## Adjusting biaxial strain in the (0001) plane to obtain a given band gap for SnC (P6_3mc)

This section determines the biaxial strain in the (0001) plane at which SnC (P6_3mc) attains a band gap of 1.61 eV, within 0.02 eV, using PBEsol calculations carried out in CP2K 2026.2. Calculations are available at 0, +1.2, +2.4 and +3.6 % and at no other settings.

We begin at 0 %, where the calculation yields 1.67 eV.
Too high a value from the first run, made at the end of the available range, leaves only one direction open. The next run therefore uses +2.4 % and gives 1.38 eV.
The runs at 0 % and +2.4 % fall on either side of the target. Accordingly, the next run is placed at +1.2 %, and it yields 1.62 eV.
That is close enough to the target of 1.61 eV, so no further run is needed.